Finding a given minimum direct gap among crystals that contain lead

Candidates: 10 crystals that contain lead. Target minimum direct gap 1.85 eV ± 0.10 eV. One calculation per candidate, LAK, VASP 6.6.1. Geometry from a prior relaxation with PBEsol.

Known mean atomic mass for all candidates:

| candidate | structure | mean atomic mass (u) |
|---|---|---|
| ZrTi2Pb3O9 | P4/mmm | 64 |
| BaZr2PbO6 | P4/mmm | 62 |
| Zn3PbTe2Se2 | Cm | 102 |
| Sc2SnPbO6 | R-3 | 51 |
| Zn3Pb2SeS4 | R3m | 82 |
| Sr2TiPbO6 | Fm-3m | 53 |
| VPb2BiO6 | Pmm2 | 77 |
| ZrTi2Pb3O9 | Cm | 64 |
| Cs2Pb2I3Br3 | Cmmm | 130 |
| Sr2TiPbO6 | P4mm | 53 |

Guide for the search: in earlier results for crystals that contain lead, minimum direct gap mostly falls as mean atomic mass rises, a higher mean atomic mass going with a smaller minimum direct gap.

Sr2TiPbO6 (P4mm) first. Result 2.04 eV. Above target, so higher mean atomic mass next: BaZr2PbO6, mean atomic mass 62 u, gives 4.05 eV. Away from the target with BaZr2PbO6, contrary to what mean atomic mass suggested. Continuing the search. To bring the value down, we take Cs2Pb2I3Br3, which has a higher mean atomic mass (130 u). This gives 1.92 eV. This crystal fits. No further candidates checked.